### Control of the density of TaSiC2 (P3m1) by biaxial strain in the (0001) plane

We sought the biaxial strain in the (0001) plane at which the density of TaSiC2 (P3m1) reaches 7.76 g/cm³, within 0.01 g/cm³, using PBEsol calculations in VASP. Calculations are available only at 0, +1, +2 and +3 %.

A first calculation at 0 % yielded 7.96 g/cm³.

So far the result is too high. It is known that stretching a crystal usually lowers its density. The search therefore moves to +2 %. There the value is 7.76 g/cm³. This lies within the tolerance of the target value. No further runs are needed.